Dependence of the volume per atom of AlGaO3 (R-3) on share of Al replaced by In

Calculations with MACE-MPA-0 in MACE are used to locate the share of Al replaced by In at which the volume per atom of AlGaO3 (R-3) equals 9.88 Å³ to within 0.10 Å³. Runs are available only at 0, 25, 50, 75 and 100 %.

We begin at 100 % and obtain 11.54 Å³. A run at one limit of the range gave a value that is too high. The search can only move inward from there. Next comes 50 %, with a result of 10.35 Å³. From the last two runs, a straight line places the target at roughly 30 %, so the nearest available setting, 25 %, is run next and gives 9.87 Å³. This meets the target of 9.88 Å³ within the allowed deviation. No further runs are needed.